**Candidates among crystals that contain bismuth with a prescribed density of states near the Fermi level**

Among 12 crystals that contain bismuth, a crystal with a density of states near the Fermi level of 0.154 states/eV per atom, within 0.020 states/eV per atom, is sought. Calculations with PBEsol+D3(BJ) in GPAW 26.7.0 are carried out for one candidate after another. The geometries were taken from an earlier relaxation with PBEsol.

The candidates are listed below together with their known mean atomic mass.

\begin{tabular}{lrr}
\hline
candidate & structure & mean atomic mass (u) \\
\hline
AuBiSe2 & P3m1 & 140.97 \\
Bi2TeO2 & I4/mmm & 115.51 \\
Lu2BiP & R-3m & 147.47 \\
AuBiS2 & P3m1 & 117.52 \\
Ga2InBi2P & I-4m2 & 117.20 \\
Bi2I2NCl & P-4m2 & 120.20 \\
InBi & P4/mmm & 161.90 \\
Lu2BiSb & R-3m & 170.17 \\
LiLaBi2 & P4/nmm & 140.95 \\
AuBiTe2 & P3m1 & 165.29 \\
SnBi3 & R-3m & 186.41 \\
InBi & P4/nmm & 161.90 \\
\hline
\end{tabular}

Earlier results for crystals that contain bismuth show that those with a higher mean atomic mass mostly have a higher density of states near the Fermi level. This was used to guide the choice of candidates. The search begins with InBi (P4/nmm), which gives 0.291 states/eV per atom. With the result too high, AuBiSe2 is taken next, as its mean atomic mass of 140.97 u is lower. It gives 0.258 states/eV per atom. A crystal with a lower mean atomic mass is required, as the last value is too high. Bi2I2NCl, whose mean atomic mass is 120.20 u, yields 0.288 states/eV per atom. The result for Bi2I2NCl does not follow the rule of thumb and lies further from the target. Other factors besides the mean atomic mass evidently play a part. The search continues. Since the value is too high, a candidate with a lower mean atomic mass is chosen. Ga2InBi2P (117.20 u) gives 0.146 states/eV per atom. The target of 0.154 states/eV per atom is matched within the tolerance by this crystal, and the search was closed after four runs.